The question is at which biaxial strain in the (010) plane the in-plane stress of Sb4Te5Se (Cm) reaches -0.458 GPa, within 0.040 GPa. Calculations with SevenNet-0+D3(BJ) in SevenNet 0.13.0 answer it. Each run must use one of the settings -1, -0.5, +0.5 and +1 %.

A first calculation at -0.5 % yields -0.221 GPa. The result up to now is too high. The relevant fact is that more stretching needs more tensile stress. This points toward -1 %. At -1 % the value is -0.447 GPa. This lies within the tolerance, and the search ends.